Finding the right biaxial strain in the (0001) plane for a chosen strain normal to the plane in Sc2GaInSe6 (R3)

The aim here is to find the biaxial strain in the (0001) plane at which Sc2GaInSe6 (R3) has a strain normal to the plane of 2.18 %, give or take 0.20 %, using calculations with PBEsol in VASP 6.6.1. The calculations can only be run at a fixed set of settings, however: -2, -1, +1 and +2 %.

At -1 %, the starting point, the result is 1.04 %. At this point the value is too low. It is well established that a crystal that is stretched in a plane usually gets thinner across it, so -2 % is the sensible next step. It gives 2.09 %. That settles it: -2 % gives 2.09 %, close enough to 2.18 %, after two runs.